Which share of Mg replaced by Zn gives Mg2GeO4 (spinel) an effective electron mass of 0.253 mₑ, within 0.005 mₑ? Runs with PBEsol in Quantum ESPRESSO 7.5 settle it. The available settings are 0, 25, 50, 75 and 100 %, and no others can be run.

The first run, at 25 %, gives 0.295 mₑ.

That is too high, and one run does not show which way to go. A second run at 75 % gives 0.251 mₑ. That result is close enough to 0.253 mₑ. The search stops after two runs.